**Crystals that contain gallium screened for a target band gap**

This entry records the search for a crystal, among 12 crystals that contain gallium, with a band gap of 3.9 eV, within 0.2 eV. The band gap is calculated with r2SCAN in the unnamed code, one candidate at a time.

Earlier calculations provide the volume per atom for every candidate, as given in the following table.

```
candidate            volume per atom (Å³)
AlGa2Cd3Bi3Te3 (Cm)                33.595
YAl6GaO12 (P1)                     10.333
GaInCdO4 (Imma)                    12.602
Al3Ga2Sb5 (C2)                     29.222
AlGa10InAs2P10 (P1)                21.302
GaI3O9 (P6_3)                      14.733
AlGaCo2 (Heusler)                  11.362
MgGaInO4 (Imma)                    11.573
GaIn4As5 (Imm2)                    27.273
Ga4Co6GeSn3 (C2)                   14.454
Al3GaO6 (Cm)                        9.689
Al2GaBiSb4 (P-4m2)                 32.489
```

In earlier results for crystals that contain gallium, those with a larger volume per atom have, for the most part, a smaller band gap. The selection of candidates takes this into account.

The first candidate is Al3Ga2Sb5, whose band gap comes out as 1.2 eV. With the value too low, GaI3O9 is chosen next for its smaller volume per atom of 14.733 Å³. The calculation returns 4.0 eV. This lies within the tolerance around the target of 3.9 eV, so this crystal is the one sought. The search required two runs.